### Finding the biaxial strain in the (0001) plane that gives Ti2AlC (P6_3/mmc) the density we want

The question here is at which biaxial strain in the (0001) plane the density of Ti2AlC (P6_3/mmc) reaches 3.98 g/cm³, within 0.01 g/cm³. We'll answer it with r2SCAN calculations in the unnamed plane-wave code. Keep in mind that the choices are -2, -1, 0, +1 and +2 %. We can't do a run at any other setting.

At 0 %, the result is 4.04 g/cm³. The value so far is too high, and we know that stretching a crystal usually lowers its density. That points us to +1 %, which gives 3.97 g/cm³. This result meets the target within the tolerance, and with two runs made, we're finished.